**Finding the strain along [1-100] under uniaxial stress at which MoN (WC type) reaches a target uniaxial stress**

At which strain along [1-100] under uniaxial stress does the uniaxial stress of MoN (WC type) reach 5.361 GPa, within 1.000 GPa? We answer this with PBEsol calculations in VASP 6.6.1. The settings you can choose from are -2, -1, +1 and +2 %, and nothing in between can be run.

We start at −2 % and get −11.662 GPa.

At this point the result is too low, and more stretching needs more tensile stress. The search therefore continues with +1 %, which yields 5.376 GPa. We are within the tolerance now, so the search stops here after two runs.